PET-MAD-S 1.6 calculations with UPET 0.3.1 locate the biaxial strain in the (111) plane giving CsLiCrO4 (F-43m) a volume per atom of 19.629 Å³ (tolerance 0.070 Å³). The accessible settings are restricted to -3, -1.5, 0, +1.5 and +3 %.

The first run, at −3 %, gives 18.225 Å³. The current value is too low, and stretching a crystal usually gives it more volume. The search therefore moves to 0 %, with 18.918 Å³. A linear estimate from the last two runs points to about +3.1 %. We run the nearest setting, +3 %, and obtain 19.628 Å³. With this result within tolerance, the search for 19.629 Å³ ends.